Matching a target estimated Vickers hardness within crystals that contain antimony

Which of these 15 crystals that contain antimony has an estimated Vickers hardness of 4.82 GPa, within 0.10 GPa? I answered this with PBEsol calculations in the unnamed plane-wave code, one candidate after another. For reference, here is the formation energy of every candidate from earlier calculations.

```
candidate,structure,formation energy (eV/atom)
In5SbAs4,Imm2,-0.1613
AlGaSbP,Pm,-0.2613
Al6SbAs5,P3m1,-0.3634
Ga6Sb2AsP3,P3m1,-0.2319
Al2BSb2As,Cm,0.0303
AlIn4Sb5,Cm,-0.0768
GaAlSb2,Pmn2_1,-0.1097
Al2In2SbAsP2,Pmm2,-0.2521
Al3Sb2As,Imm2,-0.2096
Al2GaInSb4,P3m1,-0.0862
Al2InSbP2,P3m1,-0.2762
In5Sb3P2,R3m,-0.0729
Al2Ga3InSb6,Cm,-0.1064
AlIn3Sb3P,R3m,-0.0974
Al6SbP5,P3m1,-0.4529
```

Earlier results for crystals that contain antimony show that those with a higher formation energy mostly have a lower estimated Vickers hardness. I use this to guide the choice.

Starting with Ga6Sb2AsP3, I obtain an estimated Vickers hardness of 6.10 GPa. That is too high, so I take a crystal with a higher formation energy: AlIn4Sb5, with -0.0768 eV/atom. It gives 3.31 GPa. Drawing a straight line through the two most recent results, the target corresponds to a formation energy of roughly -0.1607 eV/atom. Of the candidates left, In5SbAs4 (-0.1613 eV/atom) is nearest, and its result is 3.79 GPa. To bring the value up I go to a lower formation energy: Al3Sb2As at -0.2096 eV/atom gives 4.81 GPa. So this is the one, found after four runs.